Task: find the thickness of a hydrogen-capped film with (11-20) faces at which the minimum direct gap of SiGe (P-3m1) reaches 1.03 eV, within 0.06 eV. We answer this with PBE calculations in VASP. Only the settings 5.9, 7.9, 9.9 and 11.9 Å can be used for the runs.

We start at 5.9 Å. The result is 2.20 eV. The first setting was at the edge of the range. Its result is too high. The remaining settings all lie on one side of it. Next comes 7.9 Å, which gives 1.65 eV. That was the right direction, but we are not there yet. Next we run at 9.9 Å. It gives 1.28 eV. We keep going in the same direction. At 11.9 Å we get 1.01 eV. This lies within the tolerance. The search took four runs.